Search over share of Ga replaced by In for the lattice parameter a of AlGa3O6 (R3)

Goal: find the share of Ga replaced by In at which the lattice parameter a of AlGa3O6 (R3) reaches 5.2698 Å, within 0.0200 Å. Calculations with SevenNet-0 in SevenNet 0.13.0. The grid of settings is fixed at 0, 33.3, 66.7 and 100 %, so every run has to use one of these.

Run 1: 100 %, result 5.3943 Å. Too high on the first run, which already used an extreme setting. The search can only continue on the opposite side. 33.3 % gives 5.1360 Å. The last two runs put the target at about 68 % on a straight line. The closest setting, 66.7 %, gives 5.2653 Å. This is within tolerance of the target, so the search ends.